I look for the biaxial strain in the (0001) plane at which the density of MgGeN2 (P3m1) comes to 4.23 g/cm³, within 0.01 g/cm³, using PBEsol in Quantum ESPRESSO. I could only run the calculations at -0.75, 0, +0.75 and +1.5 %.

The run at +0.75 % comes first and gives 4.28 g/cm³. The value so far is too high. Since stretching a crystal usually lowers its density, I moved to +1.5 %, which gave 4.23 g/cm³. With 4.23 g/cm³ at +1.5 %, the search ends after two runs.